Calculations with PET-OMAD-S in UPET 0.3.1 are run on 14 crystals that contain tellurium in turn. The aim is a maximum zone-centre phonon frequency without LO shift of 256.9 cm⁻¹. The tolerance is 10.0 cm⁻¹.

The search uses the known mean atomic mass of each candidate, given below.

| candidate | structure | mean atomic mass (u) |
|---|---|---|
| MgHg2Te3 | I-4m2 | 134.71 |
| BeCd2Te2S | I-4m2 | 86.85 |
| NaScTeS | R3m | 56.90 |
| Mg5TeSe4 | I-4m2 | 56.50 |
| Cd8Te7S | Pmmm | 114.03 |
| W2TeO9 | Cmmm | 53.27 |
| Cd8Te6SeS | Pmm2 | 110.99 |
| In3CuTe2S3 | P-62m | 84.38 |
| MgPbTeSe | R3m | 109.52 |
| GeSb2Te2S2 | Imm2 | 90.78 |
| ZnSnTe2 | R-3m | 109.82 |
| MgPb2TeSe2 | Immm | 120.71 |
| BeTe | wurtzite | 68.31 |
| HgPbTeS | Pmm2 | 141.86 |

Earlier results for crystals that contain tellurium show that those with a higher mean atomic mass mostly have a lower maximum zone-centre phonon frequency without LO shift. This guides the choice of candidates. The first candidate is HgPbTeS. Its maximum zone-centre phonon frequency without LO shift comes out as 239.1 cm⁻¹. This result is too low. The next candidate therefore has a lower mean atomic mass. It is MgHg2Te3, with a mean atomic mass of 134.71 u. Its result is 248.6 cm⁻¹. The target of 256.9 cm⁻¹ is met by this crystal. The search stops after two runs.